At what biaxial strain in the (010) plane does the strain normal to the plane of Ni3Ag3Sn2 (Pmm2) reach −1.254 %, within 0.100 %? We answer this with PBEsol calculations in VASP 6.6.1. Runs are limited to -1, -0.5, +0.5 and +1 %, and no intermediate settings are available.

The initial calculation at +0.5 % yields −0.613 %.

So far the value is too high. It is known that a crystal that is stretched in a plane usually gets thinner across it. The search therefore moves to +1 %, which gives −1.186 %.

The target value is thus reached within the tolerance, and the search ends at this point.